The mean nearest-neighbour distance of PbSe2 (I4/mcm) is to reach 2.52 Å, within 0.01 Å, by choice of the share of Se replaced by S. Runs use r2SCAN in the unnamed code. The available settings are limited to 0, 25, 50, 75 and 100 %.

The search starts at 0 %, with a result of 2.65 Å. Run one, at the limit of the range, gave too high a value, which leaves the settings on one side. Of these, 25 % is next and yields 2.59 Å. A straight line through the last two runs reaches the target at about 54 %. The nearest available setting, 50 %, gives 2.52 Å. This is within the tolerance. The search is complete after three runs.

All runs described above are listed below in the order in which they were made.

\begin{tabular}{lr}
\hline
share replaced (\%) & mean nearest-neighbour distance (Å) \\
\hline
0 & 2.65 \\
25 & 2.59 \\
50 & 2.52 \\
\hline
\end{tabular}